Calculations with PBE, performed in Elk, were used to establish at which pressure the Fermi velocity of AlAg (Cmmm) came to 10.597 ×10⁵ m/s within a tolerance of 0.020 ×10⁵ m/s. Before these calculations, the structures were relaxed with r2SCAN. No settings other than 0, 2.5, 5 and 10 GPa could be used for the runs.

The initial setting was 10 GPa, for which 10.221 ×10⁵ m/s was obtained. Since the first run already lay at an end of the range and fell below the target, the remaining choices lay on a single side. The search moved to 2.5 GPa, where the result was 10.504 ×10⁵ m/s. The last two results, joined by a straight line, pointed to roughly 0.0 GPa. Since 0 GPa was the nearest available setting, the run was made there, giving 10.589 ×10⁵ m/s. This value satisfied the tolerance set for the target, and the search finished after three runs in total.

Every run mentioned above appears in the following table, arranged in the order of execution.

```
pressure (GPa)  mean Fermi velocity (×10⁵ m/s)
10                                      10.221
2.5                                     10.504
0                                       10.589
```